The question here is which of 13 crystals that contain palladium has a mean nearest-neighbour distance of 2.3635 Å, within 0.0100 Å. The mean nearest-neighbour distance is calculated one candidate at a time with PBEsol in VASP.

The following table gives the mean atomic mass of all candidates, which is known beforehand.

```
candidate            mean atomic mass (u)
CoPd3Pt2Si3 (Pm)                       95
Ti3Pd2 (I4/mmm)                        71
LiAl2CuPd4 (R-3m)                      69
Co3Pd2PtSi3 (Amm2)                     74
CuPd3Sn4 (P-3m1)                      107
Ni2Cu3Pd4Sn3 (P3m1)                    91
PdPtTe2 (Pmmm)                        139
CoAg5Pd3Sn3 (P3m1)                    106
Co4PdPt2Ir (P2/c)                     116
Ti2TaPd3Ge3 (Amm2)                     90
NiPdSi2 (P4mm)                         55
MnCoNi5Pd (Pmm2)                       64
Co2NiPd (P4/mmm)                       71
```

Previous results for crystals that contain palladium indicate that the mean nearest-neighbour distance is mostly larger where the mean atomic mass is higher. This relation guided the search.

The first candidate is Co4PdPt2Ir, and its mean nearest-neighbour distance comes out as 2.5903 Å. This is too high, so the next candidate has a lower mean atomic mass: Ti3Pd2, with 71 u. It gives 2.6419 Å. Against the rule of thumb, Ti3Pd2 gives a value further from the target. So the mean atomic mass is only a rough guide, and more candidates are tried. Since the result is above the target, a crystal with a lower mean atomic mass is chosen next. This is NiPdSi2, whose mean atomic mass is 55 u, and it gives 2.3612 Å. This matches the target of 2.3635 Å within the tolerance, so the search among the crystals ends here.